Among 8 crystals of two elements, we look for one with a longitudinal speed of sound of 5.7 km/s, within 0.1 km/s, calculating the longitudinal speed of sound with rSCAN in VASP for one candidate at a time. Each candidate's volume per atom is already available from earlier calculations, and we list these values here.

| candidate | structure | volume per atom (Å³) |
|---|---|---|
| GaSb | zinc blende | 28.9 |
| BaS | rock salt | 33.4 |
| TiPd3 | Cu3Au type | 14.8 |
| VN | rock salt | 8.6 |
| InN | wurtzite | 15.6 |
| BaTe | rock salt | 44.5 |
| HfN | rock salt | 11.4 |
| GaAs | zinc blende | 22.7 |

For crystals of two elements, earlier results indicate that the longitudinal speed of sound is mostly lower where the volume per atom is larger. We rely on this when choosing candidates.

1. We begin with HfN, whose longitudinal speed of sound comes out at 6.1 km/s.
2. Since the value is too high, the next candidate should have a larger volume per atom. We chose InN, with 15.6 Å³, and found 5.7 km/s.

This is within the tolerance of the target value, so this crystal is the one we were looking for, found after two runs.